This search looks for the pressure at which the minimum direct gap of H3C4S2NO (P-1) comes to 1.738 eV, to within 0.040 eV. HSE06+D3 calculations, run in VASP. Runs are possible only at 0, 1.5, 3 and 6 GPa.

Run 1: 6 GPa, result 1.360 eV. Run one sat at the edge of the available settings and came out too low. With one side left to search, 3 GPa is next. Result: 1.638 eV. The last two runs put the target at about 1.9 GPa on a straight line. The closest setting, 1.5 GPa, gives 1.825 eV. Between 1.5 GPa and 3 GPa there is no further setting, and neither hits 1.738 eV within tolerance. Best result: 1.5 GPa, at 1.825 eV. Interpolating linearly between the two gives about 2.2 GPa for the target.